# A scan over the biaxial strain in the (0001) plane to reach a wanted in-plane stress for GaAlAs2 (P3m1)

The question here is at which biaxial strain in the (0001) plane the in-plane stress of GaAlAs2 (P3m1) reaches 2.405 GPa, within 0.300 GPa. We answer it with PBEsol calculations in GPAW. Runs can be done at -2, -1, +1 and +2 %, but not at any setting in between or beyond.

Our starting point is -2 %, which gives -3.493 GPa. So far the value is too low. Since more stretching needs more tensile stress, the next setting to try is -1 %, which gives -1.695 GPa. A straight line through the last two runs reaches the target at about +1.3 %. The nearest available setting is +1 %, which gives 1.558 GPa. Still short of the target in the same direction, we continue to +2 %, which gives 3.011 GPa. Between +1 % and +2 %, two neighbouring settings, the result crosses the target of 2.405 GPa, yet neither result is close enough to count. The best we can offer is +2 %, which gives 3.011 GPa. Linear interpolation places the target near +1.6 %.

All runs from this study are collected in the following table, from first to last.

| strain (%) | in-plane stress (GPa) |
|---|---|
| -2 | -3.493 |
| -1 | -1.695 |
| 1 | 1.558 |
| 2 | 3.011 |